We looked for the strain along [100] under uniaxial stress at which the volume per atom of HfMo3N4 (C2/m) comes to 10.737 Å³, allowing a tolerance of 0.009 Å³. Each run used PBE in VASP 6.6.1. Calculations are available only at the following settings: 0, +1.2, +2.4 and +3.6 %.

At +1.2 %, the starting point, the result is 10.608 Å³. The value so far is too low. Since stretching a crystal usually gives it more volume, the next setting to try is +2.4 %, which gives 10.668 Å³. A straight line through the last two runs reaches the target at about +3.8 %. The nearest available setting is +3.6 %, which gives 10.732 Å³. That is close enough to the target of 10.737 Å³, and the search ends.